Finding the biaxial strain in the (001) plane that gives VWN2 (Pmm2) a target mean nearest-neighbour distance

The aim is to find the biaxial strain in the (001) plane at which VWN2 (Pmm2) has a mean nearest-neighbour distance of 2.121 Å (tolerance 0.001 Å). Calculations were run with PBEsol in VASP. The available settings are limited to 0, +0.8, +1.6 and +2.4 %.

The first run, at 0 %, gives 2.106 Å.

The current value is too low, and stretching a crystal usually moves its atoms apart. The search therefore continued with +1.6 %, which produced 2.118 Å.

Moving further in the same direction, to +2.4 %, gives 2.121 Å.

That lies close enough to 2.121 Å, and the search stops after three runs.